For CaZrO3 (cubic perovskite), a volume per atom of 13.61 Å³ is targeted, with a tolerance of 0.02 Å³. The pressure is varied, and each setting is calculated with PET-OMAD-S in UPET. The search is restricted to 0, 1.5, 3 and 6 GPa, since runs are possible at these settings alone.

A first calculation is made at 0 GPa. It yields 13.74 Å³. The value obtained so far was too high. It is known that pressure lowers the volume per atom. The next run therefore used 1.5 GPa, on the side this points to. It gave 13.61 Å³. At 1.5 GPa, the value 13.61 Å³ lies within the tolerance. The search ends after two runs.